### Pressure as a route to a target lattice parameter c in Cu5W (P6_322)

Calculations with WC in SIESTA serve to find the pressure that brings the lattice parameter c of Cu5W (P6_322) to 8.46 Å, to within 0.01 Å. Calculations are available only at 0, 3, 6, 9 and 12 GPa, so the answer must be chosen from these settings.

At 0 GPa, the starting point, the result is 8.52 Å. Because pressure usually shortens the lattice parameters, a value that is too high calls for a move to 6 GPa. That setting gives 8.43 Å. A linear estimate places the target at about 4.0 GPa. At 3 GPa, the nearest available setting, the result is 8.46 Å. The result is within the tolerance, which ends the search after three runs.

All runs discussed so far are collected in the following table in chronological order.

| pressure (GPa) | c (Å) |
|---|---|
| 0 | 8.52 |
| 6 | 8.43 |
| 3 | 8.46 |